# Selection of a crystal with a specified band gap from crystals that contain indium

Among 12 crystals that contain indium, one with a band gap of 3.796 eV, within 0.100 eV, was sought. The band gap was calculated for one candidate at a time with VASP at the G0W0@PBEsol level. The calculations were based on structures relaxed in advance with PBEsol. The mean atomic mass, already known for each candidate, is listed in the following table.

```
candidate  structure  mean atomic mass (u)
Rb2InAgF6      Fm-3m                 50.76
Sc2GaInO6      P-6m2                 37.04
In2Si2O7        C2/m                 36.16
YInN2           R-3m                 57.94
Ga2InN3         P3m1                 49.38
InCuW2O8          P2                 56.17
ScGaIn2O6         R3                 44.03
ScAlIn2N4       P3m1                 44.70
In2S3           R-3c                 65.16
In3AsP2         P3m1                 80.22
Sc2InN3         P3m1                 41.13
AlGa2InP4      P-4m2                 50.64
```

In earlier results for crystals that contain indium, candidates with a higher mean atomic mass mostly showed a smaller band gap. The search is directed accordingly.

In2Si2O7 was calculated first, yielding a band gap of 4.997 eV.

The value exceeds the target. Accordingly, ScAlIn2N4, whose mean atomic mass is higher at 44.70 u, was calculated next and yielded 1.728 eV.

A linear estimate from the last two results placed the target at a mean atomic mass of about 39.30 u. The nearest candidate left was Sc2InN3 (41.13 u), which gave 2.420 eV.

The value falls short of the target. Accordingly, Sc2GaInO6, whose mean atomic mass is lower at 37.04 u, was calculated next and yielded 3.866 eV.

The target of 3.796 eV is thus met within the tolerance, and the search is concluded after four runs.